Which of 11 crystals that contain silicon has a band gap of 4.35 eV, to within 0.20 eV? To find out, the band gap is calculated for one candidate at a time with HSE06 in VASP 6.6.1. The crystal structures had already been relaxed with PBE before these calculations were made. The mean atomic mass of each candidate is already known, and is listed below.

```
candidate       structure  mean atomic mass (u)
Zr2TiSiO8            C2/m                  32.2
Si2Ge3Sn5              Cm                  86.8
SnSiO4               P6_3                  35.1
YAlSi2O7             C2/m                  25.8
Mg2ZrSiO6              R3                  26.4
TiSi5N8              R-3m                  21.5
HfSi2SnO8             P-1                  40.1
SiGeC4N8            P-43m                  18.6
SiGeO4             Pmn2_1                  27.5
Mg4Si3GeN8             P1                  22.9
Hf4TiSiGeSnO16       Pmmm                  51.6
```

Earlier results for crystals that contain silicon show that those with a higher mean atomic mass mostly have a smaller band gap, which helps to guide the choice.

First up is SiGeC4N8: its band gap comes out at 5.59 eV. The last result is too high. Going to a higher mean atomic mass means Zr2TiSiO8, with 32.2 u, and its result is 3.01 eV. A straight line through the last two points suggests a mean atomic mass near 25.1 u. Of those left, YAlSi2O7 (25.8 u) comes closest, and yields 6.32 eV. Joining the last two results with a straight line gives a mean atomic mass of about 29.6 u for the target, and among the remaining crystals SiGeO4 (27.5 u) lies nearest. Its result is 4.50 eV. This is the crystal being sought, so the search ends here.